# Finding among crystals that contain cadmium a crystal with a target volume per atom

The exercise asked which of 11 crystals that contain cadmium had a volume per atom of 14.610 Å³, within 0.600 Å³. The volume per atom was calculated with PBE+D3 in CP2K 2026.2, one candidate at a time.

The table below listed the candidates with their mean atomic mass, which was known before the search began.

| candidate | mean atomic mass (u) |
|---|---|
| Cd3TeSeS (P3m1) | 95.98 |
| HgCdSe2 (R3m) | 117.74 |
| MgZn2Cd3O6 (Cm) | 49.02 |
| Zn3CdSeS3 (Amm2) | 60.46 |
| Cd3P2 (Pn-3m) | 79.84 |
| CdS (P6_3mc) | 72.23 |
| ZnCdTeSe (P3m1) | 96.09 |
| CdHgBiF (P-6m2) | 135.24 |
| CdS (zinc blende) | 72.23 |
| Mg2Cd2Te3Se (C2) | 91.90 |
| Cd4SiSnO8 (F-43m) | 51.74 |

The choice was guided by earlier results for crystals that contain cadmium: among them, a higher mean atomic mass mostly came with a larger volume per atom.

For the first candidate, CdHgBiF, the calculation gave 29.549 Å³. The last value exceeded the target, so CdS (zinc blende), with its lower mean atomic mass of 72.23 u, was calculated next, giving 25.365 Å³. Since the last result was too high, a candidate with a lower mean atomic mass was taken. For MgZn2Cd3O6 (49.02 u), 14.437 Å³ was obtained. The result was within the tolerance of the target, which identified this crystal as the one sought.